Which of 14 films with (101) faces has a minimum direct gap of 5.504 eV, within 0.100 eV? We answer this one candidate at a time. Each calculation uses PBEsol in the unnamed code.

Earlier calculations give the mean nearest-neighbour distance of each candidate. The table lists these values.

| candidate | crystal structure | film | mean nearest-neighbour distance (Å) |
|---|---|---|---|
| ScVO4(101) | I4_1/a | 4.4 Å | 1.7531 |
| MgTaNbO6(101) | P-42_1m | 8.4 Å | 1.8981 |
| NaMgAs(101) | P4/nmm | 11.2 Å | 2.7450 |
| YVO4(101) | I4_1/a | 13.7 Å | 1.8030 |
| ZrO2(101) | P4_2/nmc | 14.7 Å | 2.0699 |
| LiCuS(101) | P4_2/mmc | 6.4 Å | 2.3069 |
| BiVO4(101) | I4_1/a | 4.7 Å | 1.7768 |
| SiO2(101) | P4_12_12 | 4.1 Å | 1.6331 |
| Ba3Lu2O6(101) | I4/mmm | 12.6 Å | 2.2337 |
| CaMoO4(101) | I4_1/a | 9.5 Å | 1.8622 |
| GeO2(101) | rutile | 12.1 Å | 1.8286 |
| HfGeO4(101) | I4_1/a | 4.4 Å | 1.7978 |
| SrAlGaS4(101) | P4/nbm | 9.2 Å | 2.3111 |
| LaNbO4(101) | I4_1/a | 14.6 Å | 1.9512 |

We limit the rule to films with (101) faces. For these, earlier results show that a larger mean nearest-neighbour distance mostly means a smaller minimum direct gap. The next candidate is chosen accordingly.

ZrO2(101) is calculated first. Its minimum direct gap is 3.752 eV.

The value falls short of the target. We pick a smaller mean nearest-neighbour distance. SiO2(101) has 1.6331 Å and yields 5.515 eV.

This crystal is the one we were looking for. The search ends.